The aim is to find the biaxial strain in the (001) plane at which Si7Sn (P-43m) has a volume per atom of 23.07 Å³, to within 0.02 Å³. Calculations use GFN1-xTB in tblite. The available runs cover -1, -0.5, 0, +0.5 and +1 % and no other settings.

The search begins at 0 %, which gives 22.96 Å³.

The value so far is too low. Since stretching a crystal usually gives it more volume, the next run moves to +0.5 %. It gives 23.07 Å³. This is within the tolerance, so the search stops here.